The aim is to find which of 11 crystals of three elements has a maximum zone-centre phonon frequency without LO shift of 748 cm⁻¹, within 20 cm⁻¹. The maximum zone-centre phonon frequency without LO shift is calculated for one candidate at a time with PBEsol in GPAW. The table lists the mean atomic mass of the candidates, which is already available.

<table>
<tr><th>candidate</th><th>mean atomic mass (u)</th></tr>
<tr><td>PbZrO3 (P4mm)</td><td>69</td></tr>
<tr><td>CaLiSn2 (F-43m)</td><td>71</td></tr>
<tr><td>LiHg2Bi (Heusler)</td><td>154</td></tr>
<tr><td>ZnTeO4 (F-43m)</td><td>43</td></tr>
<tr><td>V2GeC (C2/m)</td><td>47</td></tr>
<tr><td>Mg2SeS (P3m1)</td><td>40</td></tr>
<tr><td>AlOs2Mo (Heusler)</td><td>126</td></tr>
<tr><td>BaTaO3 (cubic perovskite)</td><td>73</td></tr>
<tr><td>FeRu2Pb (Heusler)</td><td>116</td></tr>
<tr><td>YTlS2 (R-3m)</td><td>89</td></tr>
<tr><td>MoSiC2 (R3m)</td><td>37</td></tr>
</table>

The choice was guided by earlier results for crystals of three elements, in which a higher mean atomic mass mostly comes with a lower maximum zone-centre phonon frequency without LO shift.

ZnTeO4 is calculated first. Its maximum zone-centre phonon frequency without LO shift is 890 cm⁻¹.

The value exceeds the target. Next is PbZrO3, whose mean atomic mass is higher, at 69 u. The result is 544 cm⁻¹.

A straight line through the last two results puts the target at a mean atomic mass of about 54 u. Of the candidates left, V2GeC comes nearest, with 47 u, and it gives 735 cm⁻¹.

This is the crystal being searched for, and the search ends after three runs.